This section asks what pressure brings the mean nearest-neighbour distance of ZnCdPbO3 (P4mm) to 2.153 Å. A tolerance of 0.001 Å applies, and the calculations use r2SCAN+rVV10 in VASP 6.6.1. The accessible settings are limited to 0, 1.5, 3 and 6 GPa.

Starting at 1.5 GPa, the calculation returns 2.149 Å.

The value so far is too low. It is known that pressure usually brings the atoms closer together. The next run therefore uses 0 GPa, which gives 2.153 Å. The target of 2.153 Å is thus met within the tolerance. The search ends after two runs.